**Matching a required net spin moment per atom within films that contain titanium**

Which of 8 films that contain titanium has a net spin moment per atom of 1.1 μB, to within 0.1 μB? Each candidate is calculated in turn with LDA in FLEUR. The crystal structures were relaxed beforehand with PBEsol.

Each candidate's density of states near the Fermi level is already known from earlier work and is given in the table below.

<table>
<tr><th>candidate</th><th>crystal structure</th><th>film</th><th>DOS within 0.2 eV of the Fermi level (states/eV per atom)</th></tr>
<tr><td>HfTi6Al(0001)</td><td>–</td><td>9 Å, Al at the surface</td><td>1.627</td></tr>
<tr><td>TiMnCo2(110)</td><td>–</td><td>8 Å, Mn at the surface</td><td>0.762</td></tr>
<tr><td>Ti2Co3Pt3(111)</td><td>–</td><td>8 Å, Pt at the surface</td><td>1.171</td></tr>
<tr><td>Ti2ZnAg(110)</td><td>P4/mmm</td><td>6.0 Å</td><td>1.354</td></tr>
<tr><td>Ti7Te2S5(11-20)</td><td>–</td><td>11 Å, Te at the surface</td><td>0.814</td></tr>
<tr><td>TiFeRu2(110)</td><td>–</td><td>9 Å, Fe at the surface</td><td>0.882</td></tr>
<tr><td>TiCo3(111)</td><td>–</td><td>8 Å, Co at the surface</td><td>1.430</td></tr>
<tr><td>Zr3Ti(10-10)</td><td>–</td><td>11 Å, Ti at the surface</td><td>1.736</td></tr>
</table>

Candidates are picked using a trend seen in earlier results for films that contain titanium, where a higher density of states near the Fermi level mostly goes with a smaller net spin moment per atom.

HfTi6Al(0001) is tried first and gives 0.1 μB.

This is too low, so a crystal with a lower density of states near the Fermi level is tried next: TiMnCo2(110), whose density of states near the Fermi level is 0.762 states/eV per atom. It gives 1.1 μB.

That matches the target of 1.1 μB, and the search stops after two runs.